To find which of 12 point defects in crystals that contain tungsten came to a change in volume per atom of -0.557 %, within 0.100 %, candidates were calculated singly in UPET with PET-OMAD-S+D3(BJ). Values of distance to the site's neighbours from earlier calculations were available for all candidates and are given below.

```
candidate    crystal structure                      defect  mean distance to neighbours (Å)
W4Se5S3                   P3m1   N-doped, cell of 36 atoms                           2.0236
W2TeSe3                   P3m1                    16.7% Sb                           2.7797
WMo3S8                    Pmm2  As-doped, cell of 24 atoms                           2.5422
WSeS                     P-6m2  Nb-doped, cell of 24 atoms                           2.4338
WMo2Se6                     Cm   S-doped, cell of 27 atoms                           2.3917
WMoS4                      R3m   V-doped, cell of 24 atoms                           2.3225
W4Te3Se5                    Cm  Cl-doped, cell of 24 atoms                           2.4524
W2Mo2Te5Se3                 Cm                      10% Sb                           2.7445
WTeSe                    P-6m2  Bi-doped, cell of 24 atoms                           2.8024
WMoTe2Se2                 P3m1   I-doped, cell of 24 atoms                           2.7018
WSe2                    Pmn2_1                    12.5% Sb                           2.8013
WMoSe4                   P-6m2  As-doped, cell of 24 atoms                           2.5491
```

The choice of candidates followed earlier results for point defects in crystals that contain tungsten, in which a larger distance to the site's neighbours mostly came with a larger change in volume per atom. The first candidate was Nb-doped WSeS, whose change in volume per atom came out as 0.430 %. The result was too high, so a crystal with a smaller distance to the site's neighbours was taken next: V-doped WMoS4, whose distance to the site's neighbours is 2.3225 Å. It gave -0.898 %. A linear estimate from the last two results placed the target near a distance to the site's neighbours of 2.3511 Å. The closest candidate left was S-doped WMo2Se6, with 2.3917 Å, which gave -0.648 %. The search ended here, since this was the crystal that had been sought.